# Adjusting share of Nb replaced by Ta to reach a target density for NbN (I4_1md)

The aim is to find the share of Nb replaced by Ta at which the density of NbN (I4_1md) reaches 8.22 g/cm³, within 0.30 g/cm³. This is determined with r2SCAN calculations in VASP. Runs are available at 0, 25, 50, 75 and 100 % and at no intermediate or further settings.

The first calculation is done at 100 % and gives 14.96 g/cm³. The first run used a setting at one end of the available range, and the result was too high. Only settings on one side are therefore left, and 50 % was run next. It gave 11.56 g/cm³. Drawing a straight line through the last two points puts the target near 1 %. The run at 0 %, the nearest available setting, gives 8.17 g/cm³. This is sufficiently close to the target of 8.22 g/cm³, so the search ends after three runs.